An ionisation energy of 8.089 eV, within 0.200 eV, is to be found among 9 films that contain oxygen. Calculations with PBEsol in VASP are carried out for one candidate at a time.

Earlier calculations provide the mean nearest-neighbour distance for every candidate. These values are collected in the following table.

```
candidate         crystal structure                   film  mean nearest-neighbour distance (Å)
Al2O3(11-20)                    R-3                  9.6 Å                                1.816
Ba2ZnO3(001)                   C2/c                 18.7 Å                                2.170
CsRbCu2O4(010)                 Amm2                  5.1 Å                                2.047
LiIO3(10-10)                   P6_3                 14.0 Å                                1.859
MgCu2O3(100)                   Pmmn                  8.0 Å                                1.885
CO2(0001)                    P3_221                  7.7 Å                                1.334
ZnWO4(001)                     P2/c                  4.9 Å                                1.807
Li2Ga2S3O(11-20)                  –  8 Å, O at the surface                                2.002
SiGeO4(100)                    Cmmm                  6.1 Å                                1.746
```

In earlier results for films that contain oxygen, the ionisation energy mostly falls as the mean nearest-neighbour distance rises, a larger mean nearest-neighbour distance going with a lower ionisation energy. This trend guides the selection.

As the first candidate, Ba2ZnO3(001) is taken. Its ionisation energy comes out as 4.164 eV.

The value is too low. The next candidate is therefore SiGeO4(100), whose mean nearest-neighbour distance is smaller, at 1.746 Å, and for which 8.206 eV is obtained.

Since this value lies within the tolerance, the crystal is identified as the one that was sought, two runs having been made in all.